Target: a density of 4.79 g/cm³ within 0.02 g/cm³ for Si2Ge3Sn2C (Cm). Variable: biaxial strain in the (100) plane. Calculations: PBE, the unnamed code. Only the settings -1.5, 0, +1.5 and +3 % are available for calculation.

Run 1 (0 %): 4.92 g/cm³.

Result so far: too high. Known relation: stretching a crystal usually lowers its density. Next setting accordingly: +1.5 %. Value: 4.80 g/cm³.

This is close enough to the target, and the search ends here after two runs.